At which biaxial strain in the (001) plane does the elastic constant C13 of SiO2 (rutile) reach 177 GPa, within 1 GPa? PBEsol calculations in Quantum ESPRESSO are used to find out. Runs are available only at 0, +0.8, +1.6 and +2.4 %.

The first run, at +1.6 %, gives 168 GPa. The value falls short of the target. With a single point the direction is unknown, so the next run is at +0.8 %, giving 177 GPa. The value falls inside the tolerance, and the search ends here.